### Pressure required for a chosen lattice parameter a in Hf3Ru3BiAsP (P-6)

Using UPET at the PET-OMat-S level, we searched for the pressure giving Hf3Ru3BiAsP (P-6) a lattice parameter a of 6.6612 Å, within 0.0060 Å. We can carry out calculations at 0, 2.5, 5 and 10 GPa, and at no other settings.

A first calculation at 0 GPa yields 6.7878 Å. At this stage the value is too high. Given that pressure usually shortens the lattice parameters, the next setting is 2.5 GPa, at 6.7512 Å. From the last two runs, a linear estimate gives roughly 8.6 GPa. The run at 10 GPa, the closest available, yields 6.6598 Å. This is close enough to 6.6612 Å, and the search ends after three runs.